# Screening crystals of three elements for a target minimum direct gap

This search goes through 10 crystals of three elements, calculating the minimum direct gap of each in turn with HSE03 in VASP, until one reaches 6.850 eV within 0.200 eV. Geometries come from an earlier relaxation with r2SCAN.

Already known for every candidate is its mean atomic mass, given here.

```
candidate  structure  mean atomic mass (u)
LuNbO4         P-4m2                 55.31
ZnCdO2          P3m1                 52.45
LaYCl6           P-6                 55.06
Mg3WO6           R-3                 35.27
ZrSnS4          Imma                 56.36
Cd8Te5Se3         Pm                110.89
Ge2Sb2S5          Cm                 61.01
HfTiO4          R-3m                 48.39
ZnSnSb2        I-42d                106.90
ScPO4       I4_1/amd                 23.32
```

Among crystals of three elements, earlier results show that a higher mean atomic mass mostly goes with a smaller minimum direct gap, and the choice follows this.

For Ge2Sb2S5, the first candidate, the minimum direct gap is 0.487 eV. Below target, so the search moves to a lower mean atomic mass: ScPO4 at 23.32 u gives 6.714 eV. With a result matching 6.850 eV, this crystal is the one looked for. It took two runs.